**CdS (zinc blende): choosing the share of S replaced by Se to obtain a given lattice parameter a**

Calculations with VASP, using PBE, are employed to determine the share of S replaced by Se at which the lattice parameter a of CdS (zinc blende) equals 5.935 Å to within 0.010 Å. Calculations are, however, available only at 0, 25, 50, 75 and 100 %, so the answer must be drawn from these settings alone.

Starting at 50 %, one obtains 6.066 Å. This is too high, and a single run does not show in which direction to proceed, so a second run is made at 75 %. It gives 6.134 Å.

Taking the last two results to lie on a straight line gives an estimate of about 2 %, and the run is made at the nearest available setting, 0 %. It gives 5.932 Å. As this is within the tolerance of the target, the search is complete, having required three runs in all.